Screening films with (001) faces that contain oxygen for a chosen electron affinity

This section records a search among 14 films with (001) faces that contain oxygen for one with an electron affinity of 1.65 eV, within 0.20 eV. Each candidate was calculated in turn with LAK in VASP. I had relaxed the crystal structures with PBE before these calculations. Values of the band gap from earlier calculations are available for all candidates. They are listed here.

```
candidate     crystal structure                   film  band gap (eV)
ZnSn2O5(001)               Cmcm                  5.2 Å          0.361
SnO2(001)              I4_1/amd                 15.6 Å          0.374
Ag2SO4(001)                Fddd                  9.2 Å          1.873
AlPO4(001)                 P2_1                 13.5 Å          4.968
SrO(001)              rock salt                 15.6 Å          2.752
GeO2(001)              P4_12_12                  7.3 Å          2.631
LuNbO4(001)                P2_1                 10.7 Å          2.851
LiAlO2(001)            P4_12_12                  7.9 Å          4.309
CdSnO3(001)                Pnma                 11.1 Å          1.151
ZnWO4(001)                 P2/c                 10.0 Å          3.647
NiWO4(001)                 P2/c                  9.9 Å          1.982
KClO4(001)                    –  7 Å, O at the surface          6.179
TiO2(001)                  C2/m                 12.7 Å          3.028
ZrSnO4(001)            I4_1/amd                  3.4 Å          0.932
```

For films with (001) faces that contain oxygen, earlier results indicate that a larger band gap mostly goes with a smaller value of electron affinity, and I chose the candidates with this in mind.

I started with TiO2(001), which gives 4.28 eV. The result lies above the target, so the next candidate was AlPO4(001), with a larger band gap of 4.968 eV. Its result is 3.31 eV. Too high, so I looked for a larger band gap and took KClO4(001) (6.179 eV). The result is 1.75 eV. This is the crystal sought, with a value that matches 1.65 eV within the tolerance.